Looking among crystals that contain vanadium for a given longitudinal speed of sound

I go through 11 crystals that contain vanadium one by one, calculating the longitudinal speed of sound with PET-OMAD-S in UPET 0.3.1, until one is within 0.100 km/s of 6.991 km/s.

For each candidate the volume per atom is already known from earlier calculations, as follows.

| candidate | volume per atom (Å³) |
|---|---|
| TaNb2V2N5 (R3m) | 9.73 |
| Nb3V2CN4 (Immm) | 9.84 |
| Ta2VB6 (R-3m) | 8.64 |
| VCr3 (Fm-3m) | 11.47 |
| TaVMoC2 (R3m) | 11.25 |
| V2GaBiO8 (P-1) | 11.40 |
| VWSi2 (Pmm2) | 13.74 |
| Nb3V (Fm-3m) | 16.45 |
| V4AgBiO12 (P-1) | 14.87 |
| BiVO4 (I4_1/a) | 12.57 |
| HfVN2 (P-6m2) | 9.83 |

For crystals that contain vanadium, earlier results suggest that the longitudinal speed of sound is mostly lower where the volume per atom is larger. I pick candidates on that basis.

Run 1 is Ta2VB6, giving 7.216 km/s. Above target, so I go to TaNb2V2N5, with a larger volume per atom of 9.73 Å³, and get 7.048 km/s. This crystal meets the target of 6.991 km/s, and the search is over.